Suppose we need a mean nearest-neighbour distance of 2.4000 Å, within 0.0400 Å, and have 12 crystals of space group P-3m1 to choose from. Using PBE in CP2K, we calculate the mean nearest-neighbour distance of one candidate after another. We already have the mean atomic mass for all of them, as listed below.

| candidate | mean atomic mass (u) |
|---|---|
| BaSr2Ti3O9 | 40.01 |
| Sc2GaInO6 | 37.04 |
| Sn2PbSe3 | 113.59 |
| Ti2MoN3 | 38.95 |
| Cs2NaPb3I9 | 136.83 |
| CaMg2Sb2 | 66.44 |
| TiSn | 83.29 |
| BaSrPt2As2 | 127.49 |
| Sr2MnSnO6 | 44.49 |
| ZrMoN2 | 53.80 |
| BaSr2Hf3O9 | 66.14 |
| NiPd2Si6 | 48.89 |

Among crystals of space group P-3m1, a higher mean atomic mass mostly goes with a larger mean nearest-neighbour distance, according to earlier results. This helps us choose.

1. First comes CaMg2Sb2: 2.9703 Å.
2. To come down, we choose Sc2GaInO6, whose mean atomic mass is lower, at 37.04 u. Its result is 2.0853 Å.
3. A linear estimate from the last two results points to a mean atomic mass near 47.49 u. The closest remaining candidate is NiPd2Si6, at 48.89 u, which gives 2.4244 Å.

This is the crystal we were looking for.